### Which of the crystals of space group P4/mmm has the wanted elastic constant C11

The task is to find, among 16 crystals of space group P4/mmm, a crystal with an elastic constant C11 of 720.6 GPa. The tolerance is 20.0 GPa. The calculations use PBEsol in the unnamed plane-wave code, one candidate at a time. The mean nearest-neighbour distance of every candidate is known from earlier calculations. It is shown below.

```
candidate    mean nearest-neighbour distance (Å)
TiNb2Ru3                                  2.6757
NbCu6Mo                                   2.5338
HfNbGe2                                   2.6391
HfTaNb2C4                                 2.2406
TiTa2VC4                                  2.1668
Cu5Ag                                     2.5173
YAlN2                                     2.2767
ZrHf2TiC2N2                               2.1856
AlNi2Cu                                   2.4770
Al6CuW                                    2.7111
AlGa4Co5                                  2.4538
BaCaHf2O6                                 2.2258
Al5RhWMo                                  2.6977
Zn2CuAg                                   2.5676
MnAl2Ir                                   2.5570
TiAlW2                                    2.6628
```

Within crystals of space group P4/mmm, crystals with a larger mean nearest-neighbour distance mostly show a lower elastic constant C11. This comes from earlier results. It guides which candidate we try.

First, AlNi2Cu is calculated. Its elastic constant C11 is 277.3 GPa.

The result is too low. The search moves to a smaller mean nearest-neighbour distance. The next candidate is TiTa2VC4, at 2.1668 Å. It yields 717.7 GPa.

The value meets the target of 720.6 GPa. The search ends with this crystal.